Target: a minimum direct gap of 3.483 eV, within 0.200 eV. Candidates: 15 crystals of space group C2/m. Method: PBEsol in VASP, one candidate per run. Known values of mean nearest-neighbour distance from earlier calculations:

```
candidate,mean nearest-neighbour distance (Å)
NaInTeSe,2.848
TiZnO3,1.856
Ba2LaAg5O6,2.296
YAlIn2N4,2.210
TaAlO4,1.868
Li2CO3,1.545
Pb4Te3S,3.078
ScAl3Ga2N6,2.036
HfTiGe2O8,1.926
TlCu7O4,1.890
Ca2TiPtO6,2.047
TaAlN2O,1.911
Sr2CaTeO6,2.083
Mg4Te2SeS,2.743
Mg5ZnSe6,2.695
```

Among crystals of space group C2/m, those with a larger mean nearest-neighbour distance mostly have a smaller minimum direct gap, according to earlier results. The search uses this trend.

The first candidate is Ca2TiPtO6. Its minimum direct gap comes out at 1.148 eV. Since this is too low, a crystal with a smaller mean nearest-neighbour distance is taken next: Li2CO3, with a mean nearest-neighbour distance of 1.545 Å, which gives 4.635 eV. A straight line through the last two results puts the target at a mean nearest-neighbour distance of about 1.711 Å. Of the remaining candidates, TiZnO3 comes nearest, at 1.856 Å. It gives 3.549 eV. The result is close enough to 3.483 eV, so this is the crystal looked for.